## A crystal with the chosen longitudinal speed of sound among crystals that contain scandium

The question is which of 14 crystals that contain scandium has a longitudinal speed of sound of 7.827 km/s, within 0.100 km/s. The longitudinal speed of sound is calculated for one candidate at a time with MACE-MPA-0 in MACE 0.3.16. For each candidate, the table below lists the mean nearest-neighbour distance from earlier calculations.

```
candidate     structure  mean nearest-neighbour distance (Å)
LuScAl2O6        P4/mmm                                 1.97
ScCu          CsCl type                                 2.82
LaSc2BiO6         P-3m1                                 2.14
ScAl4Ga3N8           Cm                                 1.92
ScFeO3              R3c                                 2.01
Sc2PBr3          P4/mmm                                 2.66
Sc2CdO4          spinel                                 2.15
YScAlN3            P2/m                                 2.22
Sc7Ga5Ge6O30         P1                                 1.87
Y2Sc2AlN5           R3m                                 2.28
ScGa4In3O12        C2/m                                 2.01
Sc3BiO6             R32                                 2.12
Y2Sc4As3Te3         P-1                                 2.80
KScSn2O6           Amm2                                 2.11
```

The choice is guided by earlier results for crystals that contain scandium. In these, crystals with a larger mean nearest-neighbour distance mostly have a lower longitudinal speed of sound.

Starting with KScSn2O6, the longitudinal speed of sound is 6.300 km/s.

Too low, so I pick ScAl4Ga3N8, whose mean nearest-neighbour distance is smaller at 1.92 Å. Its result is 8.243 km/s.

A straight line through the last two results puts the target at a mean nearest-neighbour distance of about 1.96 Å. Of those left, LuScAl2O6 comes nearest (1.97 Å). It gives 7.780 km/s.

The search is complete after three runs, since this crystal is the one that was looked for.